Searching among crystals with the cubic perovskite structure for a target effective electron mass

The task is to find, among 8 crystals with the cubic perovskite structure, a crystal whose effective electron mass is 0.449 mₑ, within 0.010 mₑ. Each candidate is calculated in turn with optB88-vdW as implemented in CP2K 2026.2.

The table below lists the band gap of the candidates, as obtained in earlier calculations.

| candidate | band gap (eV) |
|---|---|
| CsHgF3 | 0.678 |
| SrZrO3 | 3.290 |
| CsCdCl3 | 1.680 |
| SrSnO3 | 0.777 |
| CsCaF3 | 7.112 |
| CsGeCl3 | 1.089 |
| CsPbCl3 | 2.141 |
| CsCdF3 | 3.332 |

Earlier results for crystals with the cubic perovskite structure show that those with a larger band gap mostly have a larger effective electron mass. This tendency guides the choice among the candidates.

Starting with SrSnO3, we obtain an effective electron mass of 0.157 mₑ. The value falls short of the target, so we turn to a larger band gap and calculate CsCaF3 (7.112 eV), which yields 0.448 mₑ. With this result, the crystal sought has been found, after two runs in total.